### Finding the biaxial strain in its plane that gives GaIn5Se6 (single layer) a chosen band gap

Using VASP with TPSS, we search for the biaxial strain in its plane at which GaIn5Se6 (single layer) reaches a band gap of 1.188 eV, within 0.040 eV. These calculations start from structures that had been relaxed with PBE, not with the method used for the values themselves. Calculations are available only at the following settings: 0, +1.2, +2.4 and +4.8 %.

A first run at 0 % yields 1.606 eV. Since the first run already sat at one end of the range of settings and its value was too high, the remaining candidates all lie on one side of it. Of these, +1.2 % comes next, and it gives 1.398 eV.

A linear estimate from the last two runs puts the target at about +2.4 %. The nearest setting we can use is +2.4 %, and it gives 1.196 eV. The search therefore ends after three runs, since the result is within the tolerance.